This entry searches 12 films with (100) faces for an electron affinity of 3.6 eV. A deviation of 0.1 eV is accepted. Each candidate is calculated in turn with PBE in CP2K. These calculations start from structures relaxed with PBEsol.

The following table shows the band gap for each candidate. The values come from earlier calculations.

| candidate | crystal structure | film | band gap (eV) |
|---|---|---|---|
| LiGeBO4(100) | I-4 | 9.0 Å | 3.343 |
| ZnCl2(100) | Pna2_1 | 6.4 Å | 4.431 |
| GaIn2P3(100) | Imm2 | 8.1 Å | 1.337 |
| Sc2GeTe2Se2(100) | Imm2 | 5.6 Å | 0.588 |
| TaAlO4(100) | C2/m | 5.8 Å | 4.430 |
| CaLi2GeO4(100) | I-42m | 10.3 Å | 3.602 |
| LaCuSeO(100) | P4/nmm | 8.0 Å | 1.558 |
| In3As2N(100) | Imm2 | 4.0 Å | 1.575 |
| MgSiO3(100) | Pnma | 7.4 Å | 3.379 |
| HfTiO4(100) | Pmn2_1 | 7.8 Å | 3.873 |
| Sc3Al2N5(100) | C2/m | 17.7 Å | 0.335 |
| Mg3Zn2HgO6(100) | C2 | 9.8 Å | 1.321 |

For films with (100) faces, the band gap and the electron affinity tend to move in opposite directions. A larger band gap usually means a smaller electron affinity. The search uses this pattern.

The calculation for Sc3Al2N5(100) comes first. Its electron affinity is 4.6 eV.

This is above the target. The next candidate should have a larger band gap. The choice is In3As2N(100) (1.575 eV), which gives 3.6 eV.

This crystal is the one that was looked for.